We look for a crystal with a maximum zone-centre phonon frequency without LO shift of 246 cm⁻¹, allowing 20 cm⁻¹. There are 11 candidates, all crystals of space group P-4m2. The calculations use LDA in CP2K, one candidate at a time.

Earlier calculations give the mean nearest-neighbour distance of each candidate. The table lists them.

```
candidate,mean nearest-neighbour distance (Å)
InBN2,1.77
GeSn2C,2.32
ZrTiCo2Bi2,2.59
SiSnS4,2.27
TiSiS4,2.19
YInN2,2.19
Pb2SO,2.57
Si5Sn3,2.49
ZnPbTe2,2.74
Al2GaInN4,1.93
CdHgI4,2.79
```

Earlier results for crystals of space group P-4m2 show that a larger mean nearest-neighbour distance mostly goes with a lower maximum zone-centre phonon frequency without LO shift. We use this to choose.

We begin with GeSn2C and get 491 cm⁻¹.

This is too high, so we need a larger mean nearest-neighbour distance. ZrTiCo2Bi2 has 2.59 Å. Its result is 254 cm⁻¹.

This crystal fits. The search stops here.